The search looks among 9 crystals of space group P2/m that contain silver for one with a density of 7.4 g/cm³ ± 0.4 g/cm³. Candidates are calculated one by one with PBE in CP2K 2026.2.

Known values of mean atomic mass for all candidates:

\begin{tabular}{lr}
\hline
candidate & mean atomic mass (u) \\
\hline
Al5Ag & 40 \\
Al2CuAg & 56 \\
AlCu2Ag & 65 \\
NiAgSe2S2 & 65 \\
GaInAg2O4 & 58 \\
AgW3 & 165 \\
CuAgRu2 & 93 \\
Cu7AgO4 & 51 \\
AgAuPt2 & 174 \\
\hline
\end{tabular}

Earlier results show a trend for crystals of space group P2/m that contain silver. Those whose mean atomic mass is higher mostly have a higher density, and this guides the selection. Candidate 1, AgW3, yields 16.7 g/cm³. Since the value is above the target, the next candidate has a lower mean atomic mass: AlCu2Ag at 65 u, giving 7.5 g/cm³. This crystal meets the target of 7.4 g/cm³, and the search stops here.